# Exercise: matching a maximum zone-centre phonon frequency without LO shift within a set of crystals that contain calcium

Among 15 crystals that contain calcium, we search for one with a maximum zone-centre phonon frequency without LO shift of 228.69 cm⁻¹ within 20.00 cm⁻¹, calculating each candidate separately with PBE in the unnamed plane-wave code. The mean nearest-neighbour distance of each candidate is known from earlier calculations and is listed in the table below.

| candidate | structure | mean nearest-neighbour distance (Å) |
|---|---|---|
| BaCa4Si3 | P4/mmm | 2.9915 |
| CaHfAl2O6 | P4/mmm | 1.9812 |
| Ca2LiOsO6 | Fm-3m | 2.0599 |
| CaZr2PbO6 | Cmmm | 2.1993 |
| SrCaRu2O6 | I-42m | 2.0955 |
| Ca4BiAsO | I4mm | 2.6374 |
| Ca4TaNbAl2O12 | I4/mmm | 2.0525 |
| Ca2TaInO6 | P4/mmm | 2.1375 |
| Ca3PbF8 | P4/mmm | 2.4189 |
| CaZnO2 | P-6m2 | 2.1883 |
| SrCaGe2O6 | P4/mmm | 2.0582 |
| CaLiF3 | cubic perovskite | 2.0363 |
| NaCa2Nb3O10 | P4/mmm | 2.0699 |
| CaTiSO2 | P3m1 | 2.1354 |
| SrCaSi | Pnma | 3.1182 |

Earlier results for crystals that contain calcium show that those with a larger mean nearest-neighbour distance mostly have a lower maximum zone-centre phonon frequency without LO shift. This guides the choice of the next candidate.

To start, we take Ca2TaInO6, which gives 794.66 cm⁻¹. Too high, then. Next is BaCa4Si3, whose mean nearest-neighbour distance of 2.9915 Å is larger, and it yields 344.61 cm⁻¹. To bring the value down, SrCaSi is calculated (mean nearest-neighbour distance 3.1182 Å, larger): 232.39 cm⁻¹. Since this crystal meets the target, the search is complete after three runs.